Which of the crystals that contain arsenic reaches a target volume per atom

The question is which of 15 crystals that contain arsenic has a volume per atom of 14.10 Å³, to within 0.50 Å³. We answer it with GFN1-xTB calculations in tblite, one candidate at a time.

Each candidate's mean atomic mass, known in advance, appears in the table below.

```
candidate           mean atomic mass (u)
Ga5SbAs2P4 (Cm)                       62
Al2InBAs4 (R3m)                       60
AlInAsP (P-4m2)                       62
In6AsP5 (C222)                        77
Al5GaAs5P (Cm)                        51
AlGa4SbAs4 (Cm)                       73
AlGa3In2As3P3 (P1)                    65
Al5SbAs2P2 (Imm2)                     47
In5As3P2 (C2)                         86
Al5As2P3 (I-4m2)                      38
In6As5N (P3m1)                        90
B4BiAsP2 (Pmm2)                       49
Al3Ga2BiAs4 (R3m)                     73
Al5As4P (I-4)                         47
AlB3AsP3 (P3m1)                       28
```

The choice follows a trend from earlier results for crystals that contain arsenic: those with a higher mean atomic mass mostly show a larger volume per atom.

A first calculation for Al5As2P3 gives 21.46 Å³.

The value exceeds the target, and we choose AlB3AsP3, whose mean atomic mass is lower at 28 u. It gives 14.48 Å³.

This crystal therefore matches the target of 14.10 Å³, and the search stops after two runs.